The question for Hf6CN5 (C2/m) is at which strain along [100] under uniaxial stress its volume per atom reaches 11.63 Å³, within 0.01 Å³. We answer it with PET-OMAD-S calculations in UPET. The calculations can only be run at the following settings: -1.6, -0.8, 0, +0.8 and +1.6 %.

We start at 0 % and obtain 11.51 Å³.

As stretching a crystal usually gives it more volume, and the present value is too low, the search moves towards +1.6 %. With this setting we obtain 11.62 Å³. Since this lies within the tolerance, no further runs are needed. In total the search took two runs.